### Finding a crystal with a given density among crystals that contain vanadium

We searched 17 crystals that contain vanadium for one with a density of 3.216 g/cm³, within 0.400 g/cm³. Each candidate was calculated in turn with r2SCAN in VASP. The mean atomic mass of each candidate is known and given in the table.

\begin{tabular}{lr}
\hline
candidate & mean atomic mass (u) \\
\hline
ZrTiVN3 (P3m1) & 38.7 \\
ZrTiV2Si8 (C222) & 38.8 \\
VInO4 (Cmcm) & 38.3 \\
Ta3VC4 (Pmmm) & 80.2 \\
TiV3O8 (Pm) & 27.4 \\
Ta3VS10 (Amm2) & 65.3 \\
VInO4 (P2/c) & 38.3 \\
NbVBi2O8 (I-4m2) & 57.5 \\
NaVAgF6 (F-43m) & 32.9 \\
V4GaSe8 (F-43m) & 69.6 \\
TiV3W8 (P-4m2) & 139.3 \\
V2WN3 (P3) & 54.6 \\
TaNb3V2N6 (P3m1) & 53.8 \\
VWC2 (P-6m2) & 64.7 \\
V2SbAsO8 (P1) & 35.5 \\
V4Ge5Sn (I-4) & 68.6 \\
V7Ru (I4/mmm) & 57.2 \\
\hline
\end{tabular}

Among crystals that contain vanadium, a higher mean atomic mass mostly goes with a higher density, according to earlier results. This trend guided the search. We began with V4Ge5Sn, which gives 6.280 g/cm³. To lower the result, we chose ZrTiV2Si8, whose mean atomic mass is lower (38.8 u). This gives 4.633 g/cm³. The result exceeds the target. TiV3O8, with its lower mean atomic mass of 27.4 u, gives 2.901 g/cm³. This is the crystal that was sought.